Here we have 12 crystals of four elements. We want one whose density is 6.00 g/cm³, give or take 0.08 g/cm³. The runs use rev-vdW-DF2 in Quantum ESPRESSO 7.5, one candidate at a time. The mean atomic mass is already known for every candidate. The table lists it.

```
candidate     structure  mean atomic mass (u)
Ge3SnSe3S            Pm                    76
CdSnPCl            P3m1                    74
CdGeSb2Se5         P3m1                    91
ZrPbCO             P3m1                    82
Hf3Te2Se2S2        C2/m                   113
ZrSi3Ge2C2         P3m1                    43
TiPbSeC             R3m                    87
Mo2Sn2Te5Se3       P3m1                   109
Ga2InSbN2          P3m1                    67
W2Sn2Se7S          P3m1                    99
Mo4TeSe5S2         P3m1                    81
ZnCu2SnO4          P4mm                    47
```

Among crystals of four elements, a higher mean atomic mass mostly goes with a higher density. Earlier results show this. It guides our choice.

We begin with Hf3Te2Se2S2 and obtain 6.96 g/cm³. The result is too high. A crystal with a lower mean atomic mass should help. We choose TiPbSeC, at 87 u, and get 5.84 g/cm³. A linear estimate through the two most recent results gives a mean atomic mass of about 91 u. Of the candidates still available, CdGeSb2Se5 lies nearest at 91 u, and its result is 6.01 g/cm³. This crystal meets the target of 6.00 g/cm³. The search ends after three runs.